The task is to find, among 11 crystals that contain calcium, a crystal whose minimum direct gap is 7.62 eV, to within 0.10 eV. Each candidate is calculated in turn with LDA in SIESTA. Before these calculations, the structures had been relaxed with another method, PBEsol.

For each candidate we already know the mean atomic mass, as the following table shows.

| candidate | structure | mean atomic mass (u) |
|---|---|---|
| SrCaZr2O6 | I-42m | 40.61 |
| CaMoSnO6 | P312 | 38.97 |
| Ca2YInSe5 | Cmc2_1 | 75.42 |
| Ca2ZrGeO6 | Amm2 | 34.00 |
| Rb3Ca2Cl7 | I4/mmm | 48.73 |
| CaSnO3 | cubic perovskite | 41.36 |
| CaLiAlF6 | P-31c | 20.89 |
| Ca2Hf2S3O3 | Fmm2 | 58.13 |
| Ba2CaZr3O9 | Cmmm | 48.83 |
| K3Ca2Cl7 | I4/mmm | 37.13 |
| CaLi2PbO4 | I-42m | 40.64 |

The choice is guided by earlier results for crystals that contain calcium. In these, a higher mean atomic mass mostly comes with a smaller minimum direct gap.

Our first choice is SrCaZr2O6, and its minimum direct gap turns out to be 3.68 eV. Below the target: a lower mean atomic mass is needed, and CaLiAlF6, at 20.89 u, gives 7.57 eV. This crystal therefore meets the target, and the search stops after two runs.